**Lattice parameter c of Nb4VSe8 (P6_3/mmc) as a function of pressure**

Search for the pressure that brings the lattice parameter c of Nb4VSe8 (P6_3/mmc) to 12.3073 Å, within 0.0200 Å. The values are calculated with PBEsol in the unnamed code. Runs can be made only at 0, 2, 4 and 8 GPa. Settings in between cannot be run.

A first calculation at 0 GPa yields 12.5670 Å.

Because pressure usually shortens the lattice parameters and the current value is too high, the next setting to try is 4 GPa. This yields 12.3049 Å.

The run at 4 GPa gives 12.3049 Å. This meets the target of 12.3073 Å. The search took two runs.

Interpolation between the runs puts exactly 12.3073 Å at about 3.96 GPa.